**Search of crystals that contain zinc for a crystal of given bulk modulus**

Using PET-OMat-S in UPET 0.3.1, I calculate the bulk modulus of one candidate at a time, looking among 11 crystals that contain zinc for a value of 119.8 GPa within 3.0 GPa. Earlier calculations give the volume per atom of each candidate:

| candidate | structure | volume per atom (Å³) |
|---|---|---|
| ZnCd2Te3 | I-4m2 | 34.0 |
| MgZn4Te4Se | Imm2 | 29.2 |
| Zn2Cd3TeS4 | I-4m2 | 25.4 |
| Zn3Ni3Ge2 | Pm | 13.0 |
| ZnFeTe2 | P-3m1 | 20.2 |
| Zn5HgTeSe5 | P3m1 | 25.8 |
| Y2ZnP2Br2 | R3m | 28.1 |
| Zn3HgTe2SeS | Cm | 27.3 |
| MgZnW2O8 | P2 | 11.5 |
| ZnCd7Se8 | P3m1 | 29.1 |
| CaZn3Pd2 | Cmmm | 17.9 |

Guide for the choice: in earlier results for crystals that contain zinc, crystals with a larger volume per atom have mostly had a lower bulk modulus. Starting with Y2ZnP2Br2, I obtain 34.5 GPa. That is too low, so I turn to a crystal with a smaller volume per atom: MgZnW2O8, at 11.5 Å³. It gives 136.1 GPa. A linear estimate places the target at about 14.2 Å³ in volume per atom. Among the remaining crystals, Zn3Ni3Ge2 (13.0 Å³) is nearest. Its result is 120.3 GPa. It matches the target of 119.8 GPa, and I stop after three runs.